Target: an effective electron mass of 0.58 mₑ, within 0.01 mₑ, among 9 crystals of two elements. Each candidate is calculated in turn using LAK in VASP. All structures were relaxed with PBEsol before these calculations. Earlier calculations supply the band gap for the candidates, tabulated here.

| candidate | band gap (eV) |
|---|---|
| Si7Ge (R3m) | 1.11 |
| SiGe (R-3m) | 0.96 |
| SiC (P6_3mc) | 2.79 |
| SiGe3 (P-4m2) | 0.93 |
| AlN (wurtzite) | 5.34 |
| TiO2 (Pbca) | 2.94 |
| Si3N4 (P6_3/m) | 5.41 |
| Li2Se (antifluorite) | 3.81 |
| BaCl2 (P-62m) | 5.15 |

Among crystals of two elements, a larger band gap has mostly gone with a larger effective electron mass in earlier results. The choice follows this.

Candidate one is Li2Se: 0.38 mₑ. That is too low. The next candidate has a larger band gap: BaCl2 (5.15 eV), which gives 0.58 mₑ. Close enough to 0.58 mₑ, so this crystal is the one looked for.